The goal is to find the biaxial strain in the (0001) plane at which the mean nearest-neighbour distance for La3AgGeS7 (P6_3) comes to 2.4751 Å, within 0.0010 Å. I ran r2SCAN calculations in VASP at several settings. Only -2, -1, 0, +1 and +2 % are available as settings for the runs, so intermediate values can't be checked directly.

At 0 %, the first calculation comes out at 2.4691 Å.

The current value is too low, and stretching a crystal usually moves its atoms apart. That makes +1 % the sensible next step. It gave 2.4749 Å. That's within the tolerance, so the search is done.